On the biaxial strain in the (001) plane required for a given strain normal to the plane of SnSiO4 (Pmn2_1)

Which biaxial strain in the (001) plane brings the strain normal to the plane of SnSiO4 (Pmn2_1) to 0.5 %, within 0.1 %? Calculations with PBE in VASP can answer this. It should be said that the calculations are restricted to -1, -0.5, +0.5 and +1 %.

At +1 %, the calculation gives -1.0 %. Because a crystal that is stretched in a plane usually gets thinner across it, and the current value is too low, the appropriate next step is -0.5 %. The run there gives 0.5 %. This agrees with 0.5 % within the tolerance, so no further runs are needed.